The aim is to find, among 10 crystals of space group Cm that contain nitrogen, one with a band gap of 1.06 eV within 0.10 eV. Candidates are calculated one at a time with PBEsol in Quantum ESPRESSO 7.5.

Known values of the mean atomic mass for the candidates are as follows.

```
candidate,mean atomic mass (u)
Sc3Al2GaN6,28.5
Al5GaP3N3,28.3
ScGa3In2N6,47.3
AlGa5As2N4,48.5
AlGa2As3N6,39.6
TiTa2Nb3N6,64.4
Sc3Al2BN6,23.6
YSc3AlN5,32.1
AlGaB2N4,21.8
CrMoN2,44.0
```

The choice is guided by earlier results for crystals of space group Cm that contain nitrogen: in these, a higher mean atomic mass mostly accompanies a smaller band gap. The search begins with AlGaB2N4. Its band gap is calculated as 3.91 eV. This is too high, so a crystal with a higher mean atomic mass is taken next: AlGa5As2N4, whose mean atomic mass is 48.5 u. It gives 0.00 eV. A linear estimate places the target at a mean atomic mass of about 41.3 u. Among the remaining candidates, AlGa2As3N6 is nearest with 39.6 u, and its result is 1.06 eV. This crystal fulfils the requirement. No further candidates are examined.